The aim was to find the biaxial strain in the (010) plane at which Cu2GeSe3 (Imm2) has a mean nearest-neighbour distance of 2.3775 Å, to within 0.0010 Å, using PBEsol calculations in the unnamed plane-wave code. Calculations are available only at -1, -0.5, 0, +0.5 and +1 %, so the answer is limited to these settings.

We started at 0 %, which gives 2.3722 Å.

So far the result is too low. Because stretching a crystal usually moves its atoms apart, the search continued with +1 % and obtained 2.3832 Å.

A linear estimate from the last two runs points to about +0.48 %. We used +0.5 %, as near to this as possible, and found 2.3776 Å.

With this the target of 2.3775 Å is met within the tolerance, and the search is complete.